Searching crystals of space group F-43m for a target Fermi velocity

Target: a Fermi velocity of 2.638 ×10⁵ m/s, within 0.200 ×10⁵ m/s, from a pool of 10 crystals of space group F-43m. Each run covers one candidate, using LDA in VASP.

Known values of the volume per atom, taken from earlier calculations, are given for all candidates in the table.

```
candidate  volume per atom (Å³)
NiAu2Sn                   16.12
MnAgPtSn                  16.10
TaAlAgRu                  15.19
MnCoAgSn                  14.50
TiNbMo2                   15.47
CuAgAuSn                  16.59
MnAgPtGe                  14.85
FeCoIrSi                  11.66
TaMnAlPt                  14.06
MnAgPtPb                  17.15
```

Earlier results for crystals of space group F-43m show that those with a larger volume per atom mostly have a higher Fermi velocity. This guides the choice of candidates. First up is TiNbMo2: 5.540 ×10⁵ m/s. Too high. Moving to a smaller volume per atom, we try TaMnAlPt (14.06 Å³) and get 2.457 ×10⁵ m/s. That matches the target of 2.638 ×10⁵ m/s, and the search among crystals stops here.